Calculations with LDA in Quantum ESPRESSO, carried out for one candidate at a time, are used to find which of 16 crystals that contain aluminium has an effective hole mass of 1.65 mₑ within 0.06 mₑ. Before these calculations, the structures had been relaxed using PBEsol.

The table below lists the band gap of each candidate, taken from earlier calculations.

```
candidate          band gap (eV)
Li3AlGa2O6 (C2/m)            4.5
Sc3AlN4 (P-43m)              2.4
Zn2AlInP2S2 (R3m)            0.8
AlN (Pa-3)                   2.2
AlGaCu2Se4 (I-4)             0.4
AlIn2N3 (R3)                 0.6
YScAlN3 (Imm2)               0.5
Al4AsP3 (I-42m)              1.3
Al5InAs6 (P3m1)              0.9
AlGa2B3N6 (P31m)             3.7
Al2GaInO6 (R3)               3.2
Al2InB3N6 (P3m1)             0.7
Sc3Al2InN6 (P3m1)            1.7
Al4AsP3 (P-43m)              1.2
Al4AsP3 (P-4m2)              1.3
Al2GeSnO6 (R3)               1.4
```

The choice of candidates rests on a trend seen in earlier results for crystals that contain aluminium, where a larger band gap mostly comes with a larger effective hole mass. Al4AsP3 (I-42m) is taken first and gives 0.31 mₑ. The value lies below the target. The search therefore moves to AlGa2B3N6, with a larger band gap of 3.7 eV, and obtains 0.80 mₑ. This is too low, so a crystal with a larger band gap is taken next: Li3AlGa2O6, whose band gap is 4.5 eV. It gives 1.59 mₑ. With its result inside the tolerance, this crystal is the one sought, and no further candidates are examined.